The question is simple to state: what share of O replaced by N gives HfO2 (rutile) a maximum gap near the Fermi level of 3.22 eV, to within 0.20 eV? Calculations with PBEsol in the unnamed plane-wave code provide the answer. I can only run the calculation at the following settings: 0, 6.25, 12.5 and 25 %.

I start with a run at 25 % and obtain 2.05 eV. My first run used a setting at the end of the range, and its value came out too low. Only settings on one side remain, so I try 6.25 % next, which gives 2.84 eV. I am moving the right way but have not arrived yet. The next run, at 0 %, gives 3.89 eV. I have to stop here without a setting that works. The target, 3.22 eV, falls between the results for 0 % and 6.25 %, and these are adjacent settings. The nearer result belongs to 6.25 % (2.84 eV). Linear interpolation gives about 4.0 % for the target.